### Finding the strain along [0001] under uniaxial stress at which NbN (WC type) reaches a target minimum optical phonon frequency

We want the strain along [0001] under uniaxial stress at which NbN (WC type) has a minimum optical phonon frequency of 531.3 cm⁻¹. A tolerance of 0.8 cm⁻¹ is allowed. The runs use LDA in the unnamed plane-wave code. Runs are possible only at -1, -0.5, 0, +0.5 and +1 %.

We start at 0 %. The result is 535.0 cm⁻¹.

This is too high. One run does not show which way to go. So a second run is made at +1 %. It gives 527.1 cm⁻¹.

Draw a straight line through the last two points. It hits the target near +0.47 %. The next run is at +0.5 % and gives 531.1 cm⁻¹.

The result lies within the tolerance, so the search is over.